Calculations with CP2K 2026.2 at the PBEsol level are employed to determine the thickness of a film with (11-20) faces at which the surface energy of TiMoN2 (P-6m2) equals 2.471 J/m² within 0.007 J/m². Calculations are available only at 4.3, 5.7, 7.2 and 8.6 Å, so the answer has to be drawn from these settings.

Starting at 4.3 Å, one obtains 2.516 J/m². A value that is too high at the very end of the range leaves only the settings on one side to be tried, and the search accordingly moved to 7.2 Å, where the result was 2.425 J/m². Because the target falls between what was found at 4.3 Å and at 7.2 Å, the search continues at 5.7 Å, between the two, and obtains 2.469 J/m². This lies within the tolerance, and the search ended there.